### Which number of layers gives CdCl2 (R-3m) the wanted electron affinity

Runs with revPBE+D3(BJ) in CP2K are used to locate the number of layers at which the electron affinity of CdCl2 (R-3m) equals 3.95 eV, within 0.02 eV. Available settings for the runs: 1, 2, 3 and 5 layers. No other values can be run.

First run at 3 layers: 4.27 eV. Result too high, direction unknown from one point. Run at 2 layers gives 4.17 eV. Still short of the target. Next run further on, at 1 layer: 3.95 eV. That meets the target 3.95 eV within tolerance. Search stopped after three runs.